Identifying one of the crystals that contain silicon with a specified minimum direct gap

Target for this search: a minimum direct gap of 2.21 eV, within 0.20 eV, among 12 crystals that contain silicon. The candidates are calculated one by one with r2SCAN+rVV10 in VASP. Prior to these calculations, all structures had been relaxed using r2SCAN.

The candidates and their known values of the mean atomic mass are listed below.

```json
[
  {"candidate": "ZrHf2SiO8", "structure": "Cmmm", "mean atomic mass (u)": 50.4},
  {"candidate": "ZnSiO3", "structure": "R-3", "mean atomic mass (u)": 28.3},
  {"candidate": "SiGeSn2", "structure": "P2_1/m", "mean atomic mass (u)": 84.5},
  {"candidate": "HfSi2GeO8", "structure": "P3m1", "mean atomic mass (u)": 36.3},
  {"candidate": "Si3GeO8", "structure": "Pmmm", "mean atomic mass (u)": 23.7},
  {"candidate": "ZrSiO4", "structure": "Pmmm", "mean atomic mass (u)": 30.6},
  {"candidate": "ZrSiGeO6", "structure": "P2", "mean atomic mass (u)": 32.0},
  {"candidate": "Si7Ge", "structure": "P3m1", "mean atomic mass (u)": 33.7},
  {"candidate": "Si5Ge7", "structure": "Cm", "mean atomic mass (u)": 54.1},
  {"candidate": "Si2SnN4", "structure": "Imma", "mean atomic mass (u)": 33.0},
  {"candidate": "SiGeSn2O8", "structure": "I-4", "mean atomic mass (u)": 38.8},
  {"candidate": "ZrSi2GeO8", "structure": "P3", "mean atomic mass (u)": 29.0}
]
```

The choice is guided by a trend seen in earlier results for crystals that contain silicon: where the mean atomic mass is higher, the minimum direct gap is mostly smaller.

The search began with SiGeSn2. Its minimum direct gap came out as 0.20 eV.

The result falls short of the target. The next candidate is therefore Si5Ge7, whose mean atomic mass is lower at 54.1 u. Its result was 0.59 eV.

The value lies below the target. The next calculation was for SiGeSn2O8, which has a lower mean atomic mass (38.8 u), and the result was 2.33 eV.

The result matches the target of 2.21 eV, so this is the crystal that was looked for. The search took three runs.